Which of the crystals that contain magnesium has the formation energy we want

Here there are 15 crystals that contain magnesium, and the goal is the one whose formation energy comes to -1.460 eV/atom, within 0.100 eV/atom. Each candidate is calculated separately with MACE-MPA-0+D3(BJ), using MACE. For every candidate the mean atomic mass is already known, and here it is:

```
candidate      structure  mean atomic mass (u)
MgZnSi2O6             R3                 24.18
Mg2ZrHfTi2O10         Cm                 35.88
MgSnO2              P4mm                 43.75
MgGeO3              Cmcm                 28.99
Mg3As2             Pn-3m                 44.55
MgSiO3              Pnma                 20.08
Mg2SiSnO6             Cm                 29.14
MgZnO2            Pmc2_1                 30.42
MgZnS2             P-4m2                 38.45
MgCdGe2P4            I-4                 50.73
MgScGaO4            Imma                 29.00
Mg3ZnO4            Pm-3m                 25.29
Mg2ZrSnO6           I4/m                 35.45
MgCO3               R-3c                 16.86
Mg5CdO6               Cm                 27.49
```

What guides the choice is a trend in earlier results for crystals that contain magnesium: where the mean atomic mass is higher, the formation energy is mostly higher too.

Our first pick is MgCdGe2P4. It comes out at -0.184 eV/atom. We're above the target, so we pick Mg2ZrSnO6, whose mean atomic mass of 35.45 u is lower. That gives -2.453 eV/atom. The linear estimate from the last two results is a mean atomic mass of about 42.14 u. Of those left, MgSnO2 is nearest, with 43.75 u, and it comes out at -1.932 eV/atom. We're below the target, so we pick Mg3As2, whose mean atomic mass of 44.55 u is higher. That gives -0.446 eV/atom. We were aiming for -1.460 eV/atom, and combining everything computed so far with the rule we searched by, the wanted crystal should have a mean atomic mass between 43.75 u and 44.55 u. The trouble is that no untried candidate lies in that range. Across four runs, the closest value was -1.932 eV/atom, for MgSnO2.